We determine the biaxial strain in the (100) plane for which the density of Co2PtSi6 (Immm) comes to 6.593 g/cm³, within 0.010 g/cm³, by a sequence of calculations with PBEsol in VASP. At settings other than -2.25, -1.5, -0.75 and 0 %, no runs could be done.

The calculation at -1.5 % serves as a starting point and gives 6.667 g/cm³. It is known that stretching a crystal usually lowers its density. With the current value too high, the search therefore moves to -0.75 %, where the result is 6.615 g/cm³.

The last step went in the right direction but not far enough. The next run is at 0 %, further along, and gives 6.561 g/cm³. The search ends without a setting that satisfies the tolerance. The results for -0.75 % and 0 %, which are neighbours in the available range, enclose the target of 6.593 g/cm³. The closer one belongs to -0.75 % and equals 6.615 g/cm³. The linear estimate for the target is -0.44 %.